The question here is at which pressure the band gap of Al3As2P (Imm2) reaches 1.44 eV, within 0.01 eV. We answer it with PBE calculations in VASP 6.6.1. Runs can be done at 0, 1.5, 3 and 6 GPa, but not at any setting in between or beyond.

We start at 0 GPa and get 1.47 eV. Starting at one end of the range gave a value above what we want. From here the search can only go one way, so we try 3 GPa. The result is 1.40 eV. A linear estimate from the last two runs points to about 1.3 GPa. We use 1.5 GPa, the nearest setting we can run, and obtain 1.44 eV. This lies within the tolerance, and we stop here after three runs.

For reference, here are all the runs in the order they were carried out.

```
pressure (GPa)  band gap (eV)
0                        1.47
3                        1.40
1.5                      1.44
```